We ask at which biaxial strain in the (001) plane the in-plane stress of SnSiO4 (Pc) reaches 1.4 GPa, within 0.1 GPa, and answer this with calculations using PBEsol in SIESTA. Runs are available at -2, -1, +1 and +2 % and at no other settings.

Starting at +1 %, we find 0.7 GPa. The search now has a value that is too low. Because more stretching needs more tensile stress, it turns to +2 %, and this run produces 1.4 GPa. This meets the target of 1.4 GPa within the tolerance, so no further runs are needed.